Using PBEsol in GPAW 26.7.0, we search for the biaxial strain in the (001) plane at which the volume per atom of TaCo6W (P4/mmm) equals 11.289 Å³ to within 0.020 Å³. The calculations, however, can be carried out only at -3.6, -2.4, -1.2 and 0 %, so any answer has to come from among these settings.

Starting at -2.4 %, we obtain 11.137 Å³. We know that stretching a crystal usually gives it more volume. With the current value too low, this points us toward 0 %, and the run there gives 11.434 Å³. A linear estimate from the last two runs places the target near -1.2 %. The nearest setting we can use is -1.2 %, and there the calculation gives 11.285 Å³. Since this is within the tolerance of the target, the search ends at this point.